For InAlSb2 (Cm), the biaxial strain in the (100) plane is varied until the in-plane stress reaches -0.86 GPa, within 0.09 GPa. Each value comes from PBE in Quantum ESPRESSO. Runs are restricted to -1, -0.5, +0.5 and +1 %, and no other settings can be requested.

Starting at -0.5 %, the result is -0.46 GPa.
The value so far is too high. Since more stretching needs more tensile stress, the next setting is -1 %, which gives -0.90 GPa.
This is within the tolerance, so the search ends.